**Finding the strain along [001] under uniaxial stress that gives Ni3Pd (Cmmm) a set volume per atom**

For Ni3Pd (Cmmm), the strain along [001] under uniaxial stress that gives a volume per atom of 12.192 Å³, within 0.004 Å³, is sought with MEAM calculations in LAMMPS. Available settings for runs: -1, -0.5, 0, +0.5 and +1 %, and none in between.

At 0 %, the result is 12.150 Å³. The current value is too low. As stretching a crystal usually gives it more volume, the search steps to +0.5 % and obtains 12.171 Å³. The last two runs, joined by a straight line, point to about +1.00 %. +1 % is the closest available and gives 12.193 Å³. That meets the target of 12.192 Å³ within tolerance. The search stops here, after three runs.

Table of runs, in order of execution:

| strain (%) | volume per atom (Å³) |
|---|---|
| 0 | 12.150 |
| 0.5 | 12.171 |
| 1 | 12.193 |